Which of these 8 crystals of two elements has a minimum direct gap of 1.73 eV, within 0.08 eV? I answered this with LDA+SOC calculations in FLEUR, one candidate after another. The crystal structures were relaxed beforehand with PBEsol, not with the method used here. The candidates and their mean atomic masses, which are already known:

| candidate | structure | mean atomic mass (u) |
|---|---|---|
| AlN | rock salt | 20.5 |
| BaS | rock salt | 84.7 |
| BaSe | rock salt | 108.2 |
| BaTe | rock salt | 132.5 |
| ZrO2 | fluorite | 41.1 |
| K2Se | antifluorite | 52.4 |
| Li2Se | antifluorite | 31.0 |
| BaO | rock salt | 76.7 |

I rely on a trend seen in earlier results for crystals of two elements: those with a higher mean atomic mass mostly have a smaller minimum direct gap.

For ZrO2, the first candidate, I get 3.70 eV. Too high, so I move to a higher mean atomic mass and pick BaS (84.7 u). The result is 1.96 eV. That is too high, so I take a crystal with a higher mean atomic mass: BaSe, with 108.2 u. It gives 1.80 eV. That matches the target of 1.73 eV, so the search ends here after three runs.